Search among crystals that contain sulfur for a given density

Question: which of 8 crystals that contain sulfur has a density of 5.80 g/cm³, within 0.05 g/cm³? The density is calculated with rev-vdW-DF2 in VASP, one candidate at a time. Known mean atomic mass of the candidates:

| candidate | mean atomic mass (u) |
|---|---|
| Ge2Sn2SeS7 (P3m1) | 57.17 |
| GeS2 (CdI2 type) | 45.58 |
| Sn5TeSe8S (P3m1) | 92.33 |
| ZrHfSn2S8 (Pm) | 63.63 |
| Zr2PtS6 (P-31m) | 63.32 |
| GaIn3Se2S2 (R3m) | 79.53 |
| Sn2Se3S (P3m1) | 84.40 |
| ZnSnSeS (R3m) | 73.78 |

Among crystals that contain sulfur, a higher mean atomic mass mostly goes with a higher density, according to earlier results. The choice of the next candidate follows this trend.

1. ZrHfSn2S8 is taken first. Result: 4.64 g/cm³.
2. Too low. Moving to a higher mean atomic mass, Sn5TeSe8S (92.33 u) is calculated next and gives 5.79 g/cm³.

This is within the tolerance of the target, so this crystal is the one sought.